The task is to find, among 12 crystals that contain selenium, a crystal with a density of 3.4 g/cm³, give or take 0.1 g/cm³. Calculations with PBE+D3(BJ), carried out in VASP, are made for one candidate after another.

Below, the candidates are listed together with their mean atomic mass, which is already known.

| candidate | mean atomic mass (u) |
|---|---|
| NaGaSeS (P3m1) | 51 |
| GeSnSe4 (P-1) | 85 |
| TaMoTeSe3 (P3m1) | 107 |
| PtSnSe4 (C2/m) | 105 |
| Ga2In2Se3S (R3m) | 80 |
| ReW3Se2S6 (P3m1) | 91 |
| TaMoSe2S2 (P3m1) | 83 |
| In3Sb3SeS8 (Cm) | 70 |
| NbW3Se4S4 (R3m) | 91 |
| TaMo2SnSe8 (P-6m2) | 94 |
| Nb4Se5S3 (Cm) | 72 |
| Bi4TeSeS4 (Cm) | 117 |

Since earlier results for crystals that contain selenium show that a higher mean atomic mass mostly goes with a higher density, the mean atomic mass of each candidate serves as a guide in choosing which one to try. Taking ReW3Se2S6 first, we obtain 8.4 g/cm³. That result is too high, so a crystal with a lower mean atomic mass comes next: In3Sb3SeS8, whose mean atomic mass is 70 u. It gives 5.0 g/cm³. Being above the target, the result points toward a lower mean atomic mass, so we calculate NaGaSeS (51 u) and find 3.4 g/cm³. Because this result meets the target of 3.4 g/cm³ within the tolerance, this crystal is the one the search was after.